The aim was to find the biaxial strain in the (0001) plane that brings the volume per atom of MoC (WC type) to 9.877 Å³, within 0.020 Å³. The calculations used LDA in Quantum ESPRESSO 7.5. Only the settings -0.75, 0, +0.75 and +1.5 % can be computed.

A first calculation at 0 % yielded 9.995 Å³. So far the result is too high. It is known that stretching a crystal usually gives it more volume. The search therefore moves to -0.75 %. There the value is 9.874 Å³. This lies within the tolerance of the target value. No further runs are needed.